At which biaxial strain in the (0001) plane does the maximum zone-centre phonon frequency without LO shift of Cd2SeS (R3m) come to 255 cm⁻¹? The answer is found by calculations with SevenNet-0+D3(BJ) in SevenNet 0.13.0. A deviation of up to 1 cm⁻¹ is accepted. The available settings are limited to 0, +0.5, +1 and +1.5 %.

Run one uses 0 %. It yields 258 cm⁻¹. With +1 %, the second run gives 249 cm⁻¹. It is chosen because the first run, made at the end of the range, gave a value that is too high. Only one side of the range was left to search. A linear estimate from the last two runs puts the target near +0.33 %. The closest setting that can be used is +0.5 %. It gives 255 cm⁻¹. This value lies within the tolerance. The search is complete after three runs.